We look for a crystal among 8 crystals with the wurtzite structure with a minimum direct gap of 1.6 eV, to within 0.1 eV. Each run covers one candidate, with HSE03 in VASP. The crystal structures were relaxed beforehand with r2SCAN. Each candidate's mean atomic mass is known beforehand:

\begin{tabular}{lr}
\hline
candidate & mean atomic mass (u) \\
\hline
BP & 20.89 \\
InSb & 118.29 \\
ZnSe & 72.18 \\
SnC & 65.36 \\
GeC & 42.32 \\
InP & 72.90 \\
InN & 64.41 \\
InAs & 94.87 \\
\hline
\end{tabular}

Among crystals with the wurtzite structure, a higher mean atomic mass has mostly gone with a smaller minimum direct gap in earlier results, and the choice follows this. The first calculation, for GeC, gives 3.8 eV. Too high. We move to a higher mean atomic mass and take InAs (94.87 u), which gives 0.3 eV. A straight line through the last two results meets the target at a mean atomic mass of about 75.35 u, so we calculate InP, the nearest remaining at 72.90 u, and get 1.3 eV. The last two results, joined by a straight line, point to a mean atomic mass near 66.31 u. Among those left, SnC at 65.36 u is closest, and it gives 1.6 eV. With the target, 1.6 eV, met, this is the crystal sought. The search ends after four runs.